Calculations with PBEsol in VASP were performed for one candidate at a time, to identify which of 12 crystals that contain lead has an effective electron mass of 0.40 mₑ within 0.03 mₑ. The band gap of each candidate, taken from earlier calculations, is listed below.

| candidate | structure | band gap (eV) |
|---|---|---|
| CaScPbBiO6 | F-43m | 2.20 |
| BaSr2PbHF7 | Pm | 3.82 |
| Cd5PbTeS5 | Cm | 1.18 |
| Ba3Sn4PbO12 | Pmm2 | 1.26 |
| Sn5PbC6 | P3m1 | 0.35 |
| ZrSiGePbO8 | I-4 | 1.40 |
| CsRbSn2Pb2O7 | P3 | 2.78 |
| HfTi2Pb3O9 | P4mm | 1.59 |
| MgPbS2 | R-3m | 0.71 |
| Rb2Sn2Pb2O7 | P-3 | 2.72 |
| Ag2GePbSe4 | I-4 | 0.40 |
| CsPbI3 | P4/mbm | 1.32 |

The choice of candidates relied on earlier results for crystals that contain lead, in which the effective electron mass is mostly larger where the band gap is larger.

1. The first candidate is MgPbS2, with an effective electron mass of 0.29 mₑ.
2. To raise the result, a candidate with a larger band gap was selected: Cd5PbTeS5, with 1.18 eV. It gives 0.38 mₑ.

This crystal is the one sought, and the search ends after two runs.